## Finding the share of In replaced by Al that gives InP (zinc blende) a target lattice parameter a

Here we search for the share of In replaced by Al that brings the lattice parameter a of InP (zinc blende) to 5.6171 Å within 0.0200 Å, using GFN1-xTB in tblite. Keep in mind that runs are possible only at 0, 50, 75 and 100 %.

The first run, at 0 %, gives 5.9755 Å. The first run used a setting at one end of the range, and its value came out too high. That leaves only settings on one side, so the next run uses 75 %, which gives 5.6590 Å. Right direction, not yet far enough. Going on to 100 % gives 5.5606 Å. The target of 5.6171 Å falls between the results for 75 % and 100 %, but both miss it by more than the tolerance. Of the two, 75 % is closer, giving 5.6590 Å. Interpolating linearly between them, we would reach 5.6171 Å at about 86 %.